Goal: find the thickness of a film with (100) faces that gives MgF2 (rutile) a mean nearest-neighbour distance of 1.970 Å, to within 0.002 Å. Method: SevenNet-0 in SevenNet. Runs are possible only at 4.7, 7, 9.4 and 11.7 Å.

First run: 4.7 Å. Result: 1.935 Å. As the first run was made at an end of the range and fell short, there is just one direction left to explore. Trying 9.4 Å gives 1.969 Å. The result lies within the tolerance, so the search is over.